Finding the pressure that gives LiSiBO4 (I-4) its desired lattice parameter c

At which pressure does the lattice parameter c of LiSiBO4 (I-4) reach 6.81 Å, within 0.01 Å? Calculations with PET-OMat-S in UPET are used to answer this question. Within this study, a crystal can be computed at 0, 5, 10 and 15 GPa only.

At 0 GPa, the starting point, the calculation returns 6.90 Å. It is well established that pressure usually shortens the lattice parameters. As the current result was too high, the setting 10 GPa was the sensible next choice, and it returned 6.74 Å. On a linear estimate from the last two runs, the target lies near 5.6 GPa. The nearest setting on offer is 5 GPa, with a result of 6.81 Å. With this result inside the tolerance, the search is complete after three runs.